To find which of 16 crystals that contain mercury has an elastic constant C13 of 42.7 GPa within 0.7 GPa, I calculated the candidates one by one using LAMMPS at the Stillinger-Weber level. Earlier calculations provide the following values of the volume per atom for the candidates.

| candidate | structure | volume per atom (Å³) |
|---|---|---|
| CdHgS2 | P-4m2 | 24.98 |
| Cd4HgS5 | R3m | 24.89 |
| Cd3HgSe3S | R3m | 27.05 |
| Zn5Hg3S8 | P3m1 | 21.68 |
| Hg2TeS | P3m1 | 29.01 |
| Hg3TeS2 | I-4m2 | 27.66 |
| Cd4HgTe3Se2 | R3m | 31.35 |
| Zn6HgTe7 | R3m | 29.09 |
| Zn5HgTe3Se3 | P3m1 | 26.22 |
| Zn3Hg2Se4S | R3m | 24.26 |
| Zn2HgTe3 | P3m1 | 30.04 |
| HgTe | wurtzite | 33.70 |
| Cd5HgSe2S4 | P3m1 | 25.81 |
| Hg2SeS | P-4m2 | 26.58 |
| HgCdSe2 | R3m | 27.91 |
| Cd5Hg2TeS6 | R3m | 26.07 |

The choice was guided by earlier results for crystals that contain mercury, in which a larger volume per atom mostly came with a lower elastic constant C13. I began with Zn5Hg3S8, which gave 64.2 GPa. To bring the value down, I chose HgCdSe2, whose volume per atom is larger at 27.91 Å³. Its result was 33.4 GPa. A straight line through the last two results put the target at a volume per atom of about 26.03 Å³. Of the remaining candidates, Cd5Hg2TeS6 came nearest (26.07 Å³) and gave 36.6 GPa. The value was too low. Zn3Hg2Se4S has a smaller volume per atom (24.26 Å³) and gave 42.7 GPa. This crystal is the one that was sought, and the search ended after four runs.